Among 10 crystals of space group R-3, the search looks for one with an elastic constant C11 of 167.63 GPa (within 7.00 GPa). Each candidate is calculated separately with PBEsol in VASP. The following table collects the formation energy of the candidates, as found in earlier calculations.

| candidate | formation energy (eV/atom) |
|---|---|
| CaAl2SnO6 | -2.7105 |
| AlGaS3 | -0.8343 |
| Ca2ScBiO6 | -2.5296 |
| ScAlO3 | -3.2901 |
| La2MnCdO6 | -2.5697 |
| ZnSnO3 | -1.6140 |
| MgGeS3 | -0.6886 |
| La2MgSiO6 | -3.3058 |
| AlInSe3 | -0.6401 |
| YScO3 | -3.6263 |

Among crystals of space group R-3, earlier results suggest that the elastic constant C11 mostly falls as the formation energy rises. The search uses this to choose the next candidate.

La2MnCdO6 is calculated first, with a result of 237.67 GPa.

To bring the result down, the search picks a crystal with a higher formation energy: ZnSnO3 (-1.6140 eV/atom). It gives 293.93 GPa.

ZnSnO3 did not follow the rule of thumb: its result lies further from the target. The formation energy is therefore not all that matters. The search goes on. To bring the result down, the search picks a crystal with a higher formation energy: AlInSe3 (-0.6401 eV/atom). It gives 117.59 GPa.

Drawing a straight line through the last two points gives a formation energy of roughly -0.9165 eV/atom for the target, and the nearest remaining candidate, AlGaS3 (-0.8343 eV/atom), yields 169.36 GPa.

The search stops here, since this crystal is the one that was looked for.